Candidates are drawn from 8 crystals that contain oxygen, and for each in turn the transverse speed of sound is calculated with PBEsol in Quantum ESPRESSO. The aim is a value of 3.40 km/s, within 0.07 km/s.

For all candidates the mean atomic mass is available in advance:

\begin{tabular}{lrr}
\hline
candidate & structure & mean atomic mass (u) \\
\hline
NaNbO3 & R3c & 33 \\
NaNbO2 & P6\_3/mmc & 37 \\
CaNbNO2 & P4mm & 36 \\
LaOF & R-3m & 58 \\
Cs2HgO2 & I4/mmm & 100 \\
MgTaVO6 & Cm & 39 \\
SrTaNO2 & P4mm & 63 \\
ScGaO3 & R32 & 33 \\
\hline
\end{tabular}

Within crystals that contain oxygen, earlier work shows that a lower transverse speed of sound is mostly found together with a higher mean atomic mass, and candidates are chosen accordingly.

The search begins with MgTaVO6, which gives 2.35 km/s. With the result below the target, NaNbO3 follows, having a mean atomic mass of 33 u, which is lower. Its result is 3.40 km/s. This crystal meets the target within the tolerance and is the one sought, found after two runs.